**Which of the crystals that contain molybdenum has the wanted Fermi velocity**

To find which of 13 crystals that contain molybdenum had a Fermi velocity of 7.5 ×10⁵ m/s (tolerance 0.2 ×10⁵ m/s), I calculated the Fermi velocity candidate by candidate using VASP with rSCAN. I used structures that had been relaxed beforehand with PBE. I already had the mean atomic mass for all candidates:

| candidate | mean atomic mass (u) |
|---|---|
| WMoN2 (P-3m1) | 77.0 |
| NbMoCN (P3m1) | 53.7 |
| WMoN2 (P4/mmm) | 77.0 |
| WMoN2 (P-6m2) | 77.0 |
| TaMoN2 (P-6m2) | 76.2 |
| NbMoN2 (P-6m2) | 54.2 |
| TiMoSe2 (P-3m1) | 75.4 |
| TaMoB2 (R-3m) | 74.6 |
| NbMo (CsCl type) | 94.4 |
| W2Mo (Fmmm) | 154.5 |
| VMoN2 (P-6m2) | 43.7 |
| CoRu2Mo (P-6m2) | 89.3 |
| HfMoN2 (P-3m1) | 75.6 |

In earlier results for crystals that contain molybdenum, the Fermi velocity was mostly higher when the mean atomic mass was higher, which I used to pick the next candidate.

The first candidate was WMoN2 (P-6m2), and its Fermi velocity came out as 6.2 ×10⁵ m/s. The result fell short, so the next pick was CoRu2Mo, which has a higher mean atomic mass (89.3 u). That gave 3.6 ×10⁵ m/s. The step to CoRu2Mo led away from the target, against expectation, so the mean atomic mass did not tell the whole story. The search continued. Since the value was too low, I went for W2Mo, with a higher mean atomic mass of 154.5 u. It came out at 7.6 ×10⁵ m/s. Since that was close enough to 7.5 ×10⁵ m/s, this crystal was the one sought.